**Searching among yttrium-doped crystals for a target change in volume per atom**

Among 10 yttrium-doped crystals, one is sought with a change in volume per atom of -2.41 %, within 0.20 %. Since each change in volume per atom must be calculated with PET-MAD-S 1.6 in UPET, the candidates are taken one by one.

Values of the distance to the site's neighbours from earlier calculations are available for all candidates and are listed below.

| candidate | crystal structure | defect | mean distance to neighbours (Å) |
|---|---|---|---|
| Sc7InN8 | C2/m | Y-doped, cell of 48 atoms | 2.329 |
| HfNbO4 | P-4m2 | Y-doped, cell of 24 atoms | 2.258 |
| Mg2Zn3CdO6 | Cm | Y-doped, cell of 36 atoms | 2.139 |
| Ba3P4 | Fdd2 | Y-doped, cell of 28 atoms | 3.122 |
| CaCu5 | P6/mmm | Y-doped, cell of 36 atoms | 3.104 |
| PaN | rock salt | Y-doped, cell of 54 atoms | 2.479 |
| LaC2 | I4/mmm | Y-doped, cell of 24 atoms | 2.731 |
| MgZn3O4 | P3m1 | Y-doped, cell of 32 atoms | 2.123 |
| LuCu5 | I-4m2 | Y-doped, −2% biaxial strain in the (001) plane, cell of 24 atoms | 2.910 |
| LuH2 | I4/mmm | Y-doped, −2% biaxial strain in the (001) plane, cell of 24 atoms | 2.196 |

For yttrium-doped crystals, earlier results indicate that a larger distance to the site's neighbours mostly goes with a smaller change in volume per atom, and the choice of candidates is guided by this.

We begin with Y-doped Mg2Zn3CdO6, which gives 2.42 %.

Since the value lies above the target, Y-doped Ba3P4 follows, with its larger distance to the site's neighbours of 3.122 Å. It yields -2.32 %.

The result falls within the tolerance, and the search among the crystals stops here after two runs.